Setting the mean nearest-neighbour distance of La2MgS4 (spinel) by adjusting the pressure

The aim is to find the pressure giving La2MgS4 (spinel) a mean nearest-neighbour distance of 2.573 Å, accurate to 0.004 Å. Each run is a PBEsol calculation in VASP 6.6.1. We can run calculations at 0, 1.5, 3 and 4.5 GPa and at no other settings.

The first run, at 4.5 GPa, gives 2.553 Å. As pressure usually brings the atoms closer together, and the result so far is too low, 3 GPa is tried next. It yields 2.575 Å. This meets the target of 2.573 Å within the tolerance, so no further runs are needed.